Matching a wanted formation energy across crystals that contain gallium

Among 10 crystals that contain gallium, we look for one with a formation energy of -0.356 eV/atom, to within 0.020 eV/atom. Candidates are calculated one after another with r2SCAN in VASP. The mean nearest-neighbour distance of every candidate is already known from earlier calculations. The table lists these values.

\begin{tabular}{lr}
\hline
candidate & mean nearest-neighbour distance (Å) \\
\hline
YScGa4N6 (Cm) & 1.987 \\
Al2Ga3Sb4As (Cm) & 2.585 \\
GaIn2AsP2 (Cc) & 2.447 \\
GaIn3Sb4 (Pm-3m) & 3.007 \\
Ga2B2Sb3As (Pm) & 2.348 \\
AlGa5As6 (C222) & 2.453 \\
Ta3Nb3GaPt (R3) & 2.640 \\
MgGa2SiAs4 (Aem2) & 2.407 \\
GaIr2Ge (Pmc2\_1) & 2.508 \\
Ga3AsP2 (I-4m2) & 2.382 \\
\hline
\end{tabular}

Earlier results for crystals that contain gallium show that those with a larger mean nearest-neighbour distance mostly have a higher formation energy. This guides the choice of the next candidate.

Starting with Al2Ga3Sb4As, the formation energy comes out as -0.283 eV/atom. The value exceeds the target. A crystal with a smaller mean nearest-neighbour distance is next, GaIr2Ge with 2.508 Å, and it gives -0.358 eV/atom. The search ends with GaIr2Ge, whose value of -0.358 eV/atom meets the target of -0.356 eV/atom.